Sought: one of 11 point defects in crystals that contain zirconium with a defect formation energy of 3.818 eV, within 0.400 eV. Candidates are calculated one at a time with PBEsol in Quantum ESPRESSO 7.5. For each candidate, the maximum shift of a host atom from earlier calculations is:

```
candidate  crystal structure                                                     defect  max. shift of a host atom (Å)
Zr                       hcp                           H interstitial, cell of 37 atoms                          0.032
Zr2HfTiO8                 Pm                 Zr vacancy (site 1 of 2), cell of 23 atoms                          1.376
ZrHfPb2O6                R3m                 Pb vacancy (site 1 of 2), cell of 29 atoms                          0.173
Zr2CS               P6_3/mmc                                C vacancy, cell of 31 atoms                          0.075
Ba2ZrTiO6              Fm-3m                               Ba vacancy, cell of 29 atoms                          0.075
ZrCo2Si2              I4/mmm                               Si vacancy, cell of 24 atoms                          0.187
Zr3TiO8                I-42m                  O vacancy (4-fold site), cell of 23 atoms                          0.232
ZrTi3O8                 C222                 Ti vacancy (site 2 of 2), cell of 35 atoms                          0.591
Zr3Si3N8                  R3                          Cu interstitial, cell of 29 atoms                          0.274
ZrHf2TiO8               C2/m  O vacancy (next to 1 Hf, 1 Ti and 1 Zr), cell of 35 atoms                          0.138
ZrHfTi2N4               Pmmm                               Zr vacancy, cell of 31 atoms                          0.096
```

For point defects in crystals that contain zirconium, earlier results link a larger maximum shift of a host atom to a higher defect formation energy in most cases. The choice follows this rule. The first candidate is the Ti vacancy in ZrTi3O8, with a defect formation energy of 15.628 eV. Too high. Next is a crystal with a smaller maximum shift of a host atom: the H interstitial in Zr, at 0.032 Å. It gives -0.588 eV. Drawing a straight line through the two most recent results points to a maximum shift of a host atom of roughly 0.184 Å. Among the candidates left, the Si vacancy in ZrCo2Si2 lies closest, at 0.187 Å, and its calculation returned 3.890 eV. After three runs, the Si vacancy in ZrCo2Si2 meets the target with 3.890 eV.